Runs with PET-OMat-S in UPET 0.3.1 were made to find the shear strain between [001] and [010] at which Zr2InNiAu (Cmmm) had a mean nearest-neighbour distance of 2.6991 Å, within 0.0004 Å. The workflow allowed runs at 0, +1.2, +2.4 and +3.6 % and at no other settings.

The search began at 0 %, which gave 2.7018 Å. A value that was too high came from the first run, which had used the setting at the end of the range. The search therefore continued with +2.4 % on the only side left, and this run gave 2.6962 Å. The last two runs, joined by a straight line, pointed to about +1.2 %. At +1.2 %, the closest available setting, the result was 2.6989 Å. This value was accepted as within the tolerance, which ended the search.